Search over biaxial strain in the (010) plane for ZnGeN2 (Pna2_1). Target minimum direct gap: 1.77 eV within 0.02 eV. Each run is a PBE calculation in Quantum ESPRESSO. Calculations can be done for -2.4, -1.2, 0, +1.2 and +2.4 % and for no other settings.

First setting +1.2 %. The value comes out as 1.57 eV. The value lies below the target. A second run at +2.4 % should show the direction. It gives 1.39 eV. By a straight line through the last two results, the target lies near -0.1 %. 0 % is the closest setting available. It yields 1.69 eV. A straight line through the last two runs reaches the target at about -0.6 %. The nearest available setting is -1.2 %. It gives 1.78 eV. The value is within the tolerance. The target was 1.77 eV. Runs made: four runs.